**Which of the crystals of space group R3m that contain phosphorus has the wanted longitudinal speed of sound**

The target is a longitudinal speed of sound of 4.16 km/s, within 0.10 km/s. There are 14 crystals of space group R3m that contain phosphorus to choose from. Each is calculated in turn with PET-OMat-S in UPET. All candidates have a known mean atomic mass. The table gives these values.

```
candidate   mean atomic mass (u)
Ga5Sb4P                       87
Ga5As4P                       68
GaIn4Sb3P2                    96
AlIn6Sb4P3                    93
B5SbAs3P                      43
Al3Ga2As4P                    55
Al5As4P                       47
TiNbPC                        46
Al4SbAsP2                     46
AlIn2As2P5                    56
InBSbP                        70
GaIn2B2P5                     48
AlGa4P4N                      44
Al3GaInP5                     42
```

For crystals of space group R3m that contain phosphorus, earlier results link the mean atomic mass and the longitudinal speed of sound. A higher mean atomic mass mostly means a lower longitudinal speed of sound. The choice of candidates follows this rule. The first candidate is AlIn2As2P5. Its longitudinal speed of sound comes out at 4.57 km/s. The value exceeds the target. Ga5As4P, whose mean atomic mass is higher at 68 u, is calculated next. It gives 4.88 km/s. Against the rule of thumb, Ga5As4P gives a value further from the target. The mean atomic mass does not tell the whole story. We continue. Since the value is too high, we move to a higher mean atomic mass. The candidate is Ga5Sb4P (87 u), which gives 4.13 km/s. This matches the target of 4.16 km/s. The search stops with this crystal.